This search looks for a crystal with a density of states near the Fermi level of 0.568 states/eV per atom, within 0.010 states/eV per atom, among 9 crystals of three elements. Each candidate is calculated separately with r2SCAN as implemented in Quantum ESPRESSO. Before these calculations, all structures were relaxed with PBEsol.

Known values of the mean atomic mass are available for all candidates and are given in the following table.

```
candidate          mean atomic mass (u)
Co2PdSi6 (P-3m1)                     44
ScTaB2 (Pmn2_1)                      62
TiAl2Pd3 (P-3m1)                     70
CoMo2S4 (C2/m)                       54
NbMnSi (P-62m)                       59
Fe2NiPt (I4/mmm)                     91
CoRe6Mo (P-6m2)                     159
TiVN2 (P-3m1)                        32
NbMoN2 (I4_1/amd)                    54
```

Earlier results for crystals of three elements show that those with a higher mean atomic mass mostly have a higher density of states near the Fermi level. This guides the choice of candidates.

Starting with TiAl2Pd3, the calculated density of states near the Fermi level is 0.339 states/eV per atom.

Since the value falls short of the target, the search moves to a higher mean atomic mass and takes Fe2NiPt (91 u). Its result is 0.564 states/eV per atom.

The value is within the tolerance of the target, so this is the crystal that was looked for, and two runs were needed.